The question here is what strain along [001] under uniaxial stress brings the volume per atom of ZnCdO2 (P4/mmm) to 11.37 Å³, to within 0.01 Å³. Calculations with PBEsol+U in VASP answer it. For this check, the available settings are 0, +1.2, +2.4 and +3.6 %, so the answer has to come from one of those.

Run 1 at +1.2 % comes out at 11.32 Å³.

The value so far is too low. Since stretching a crystal usually gives it more volume, the next run goes to +3.6 %, which gives 11.42 Å³.

A linear estimate gives about +2.4 %. The closest available setting is +2.4 %, with 11.37 Å³.

This one is inside the tolerance, and the search ends with three runs.